At which pressure does Pt (fcc) attain a Fermi velocity of 4.077 ×10⁵ m/s, within 0.010 ×10⁵ m/s? The question was addressed by a series of PBE calculations in CP2K 2026.2. Only the settings 0, 2.5, 5 and 10 GPa can be used for the runs.

The search was started at 10 GPa, where a value of 4.299 ×10⁵ m/s was obtained. The first run was made at the extreme end of the available settings, and its result was too high. Only settings on one side therefore remain, and 5 GPa was taken next. It gave 4.194 ×10⁵ m/s. A straight line through the last two runs reaches the target at about −0.6 GPa. The nearest available setting, 0 GPa, gave 4.080 ×10⁵ m/s. The target of 4.077 ×10⁵ m/s is thereby met within the tolerance, and the search was stopped.